We search 10 crystals of three elements for a volume per atom of 27.5 Å³, within 0.9 Å³, with one PBE calculation in VASP 6.6.1 per candidate.

Known values of mean atomic mass for the candidates are given below.

| candidate | structure | mean atomic mass (u) |
|---|---|---|
| AlGa2Sb3 | P4mm | 88.62 |
| CaDyAs3 | P4mm | 85.47 |
| InSbTe3 | Immm | 123.88 |
| BaHgI4 | P-6m2 | 140.92 |
| NdAl2S | P4mm | 57.57 |
| Al2BC3 | P-6m2 | 16.80 |
| Al3S4I | Pm | 42.01 |
| Si2Bi2Te | I4/mmm | 120.35 |
| Ti2NbC3 | Fmmm | 37.45 |
| Na3SF | P1 | 24.01 |

For crystals of three elements, earlier results indicate that the volume per atom is mostly larger where the mean atomic mass is higher. This guides the choice.

1. First, Na3SF is calculated, giving 17.9 Å³.
2. A higher mean atomic mass should raise the result, so NdAl2S (57.57 u) is calculated next, giving 21.2 Å³.
3. A straight line through the last two points gives a mean atomic mass of about 121.64 u. We take Si2Bi2Te, whose mean atomic mass of 120.35 u is nearest among those left, and obtain 30.0 Å³.
4. A straight line through the last two results puts the target at a mean atomic mass of about 102.51 u. Of those left, AlGa2Sb3 (88.62 u) comes nearest and gives 24.6 Å³.

Based on the results so far and the search rule, the wanted crystal should have a mean atomic mass between 88.62 u and 120.35 u, but none of the untried candidates falls in this range. The closest result was that of Si2Bi2Te, 30.0 Å³.